Finding the biaxial strain in the (001) plane that gives PbTiO3 (P4mm) the wanted refractive index

For PbTiO3 (P4mm), we want the biaxial strain in the (001) plane at which its refractive index equals 2.50 within 0.01. Runs with r2SCAN in the unnamed code settle this. Only the settings -2, -1, 0, +1 and +2 % were available for the calculations.

We start at -1 %, which gives 2.42.

This is too low, but a single point does not show the direction, so we make a second run at +1 %. The result is 2.46.

From the last two runs, a linear estimate gives about +3.0 %. We take the nearest available setting, +2 %, and obtain 2.50.

With this result inside the tolerance, we can stop the search.